**Screening crystals of four elements by longitudinal speed of sound**

We looked for a crystal among 10 crystals of four elements whose longitudinal speed of sound is 4.93 km/s, within 0.10 km/s, calculating one candidate at a time using PET-OMAD-S in UPET. The table lists the volume per atom of the candidates, as obtained in earlier calculations.

| candidate | structure | volume per atom (Å³) |
|---|---|---|
| Ga4In3Sb2As5 | R3m | 26.76 |
| Al2GaSb2As | I-4m2 | 26.74 |
| In3SbAsP | Cm | 29.15 |
| Al5InSb5As | Cm | 28.79 |
| Al2In3BN6 | P31m | 11.98 |
| Al2Ga2P3N | Pm | 17.77 |
| Li2TiCu2S4 | Cm | 17.90 |
| Ga2TeSeS | Cc | 26.65 |
| YSc2Al2N5 | R3m | 10.61 |
| Sc6AlInN8 | P-42m | 13.82 |

Earlier data on crystals of four elements point the way here. Those with a larger volume per atom mostly show a lower longitudinal speed of sound. Starting with In3SbAsP, the calculated longitudinal speed of sound is 3.94 km/s. Too low, so we looked for a smaller volume per atom. The choice is Ga2TeSeS, whose volume per atom is 26.65 Å³, and the result is 3.17 km/s. With Ga2TeSeS the value went the wrong way, contrary to the rule of thumb. Clearly the volume per atom does not decide everything, and the search goes on. Since the value is too low, the next candidate should have a smaller volume per atom. That is Li2TiCu2S4, at 17.90 Å³, and it yields 4.94 km/s. The search is finished: this is the crystal that was sought, found after three runs.